I looked for a crystal with a minimum direct gap of 0.8 eV, within 0.1 eV, among 10 crystals of space group Pm that contain oxygen, working through them one at a time with PBEsol in the unnamed plane-wave code.

Earlier calculations give the formation energy for every candidate, and I have collected these in the following table.

\begin{tabular}{lr}
\hline
candidate & formation energy (eV/atom) \\
\hline
La2LuScO6 & -3.48 \\
Li4Cd2SiGeO8 & -2.02 \\
Zr2HfGeO8 & -2.89 \\
Zn3CdSO3 & -1.12 \\
Zr2HfSiO8 & -3.19 \\
LaLuY2O6 & -3.54 \\
Mg2ZnCdO4 & -1.93 \\
La2LuYO6 & -3.50 \\
WSiO5 & -2.23 \\
Si2GeSnO8 & -2.16 \\
\hline
\end{tabular}

Since earlier results for crystals of space group Pm that contain oxygen show that a higher formation energy mostly comes with a smaller minimum direct gap, I let this guide the choice.

I started with La2LuScO6, whose minimum direct gap came out at 3.5 eV. Being too high, the result pointed to a crystal with a higher formation energy. That was Mg2ZnCdO4, at -1.93 eV/atom, with a result of 1.2 eV. To bring the value down, the next candidate needed a higher formation energy, so I took Zn3CdSO3 (-1.12 eV/atom), which gave 0.2 eV. We have now finished three runs without finding a suitable crystal. Taken together, the search rule and the results suggest a formation energy somewhere between -1.93 eV/atom and -1.12 eV/atom, with 0.8 eV as the value we were after, but there is no candidate left to try in that range. For reference, the closest value came from Mg2ZnCdO4, which gave 1.2 eV.